Screening crystals of three elements by volume per atom

Among 12 crystals of three elements, one with a volume per atom of 19.132 Å³ within 0.600 Å³ is the goal. We compute the volume per atom candidate by candidate with PBEsol in VASP.

The table below lists the mean atomic mass of each candidate, which is already known.

<table>
<tr><th>candidate</th><th>structure</th><th>mean atomic mass (u)</th></tr>
<tr><td>Ag2IBr</td><td>R3m</td><td>105.6</td></tr>
<tr><td>Al3Pt4Ge</td><td>R3</td><td>116.7</td></tr>
<tr><td>In2CuSn</td><td>Heusler</td><td>103.0</td></tr>
<tr><td>PbHCl</td><td>P4/nmm</td><td>81.2</td></tr>
<tr><td>TlNi2Se2</td><td>I4/mmm</td><td>95.9</td></tr>
<tr><td>Mg2P2O7</td><td>C2/m</td><td>20.2</td></tr>
<tr><td>Sr3Ti2O7</td><td>I4/mmm</td><td>39.2</td></tr>
<tr><td>Ag3SCl2</td><td>Immm</td><td>71.1</td></tr>
<tr><td>Ga2InAs3</td><td>Imm2</td><td>79.8</td></tr>
<tr><td>MgPb3S4</td><td>Pm-3m</td><td>96.8</td></tr>
<tr><td>AlCuTe2</td><td>R3m</td><td>86.4</td></tr>
<tr><td>Zr2HfN3</td><td>P-3m1</td><td>67.2</td></tr>
</table>

For crystals of three elements, earlier results link a higher mean atomic mass to a larger volume per atom in most cases, and the search relies on this link. First in line is Zr2HfN3, with a calculated volume per atom of 11.648 Å³. The value lies below the target, and In2CuSn, with a higher mean atomic mass of 103.0 u, comes next. The calculation yields 22.159 Å³. A linear estimate calls for a mean atomic mass of about 92.7 u. The nearest candidate still untried is TlNi2Se2, at 95.9 u, and its result is 19.077 Å³. At 19.077 Å³, TlNi2Se2 lies close enough to 19.132 Å³, and three runs complete the search.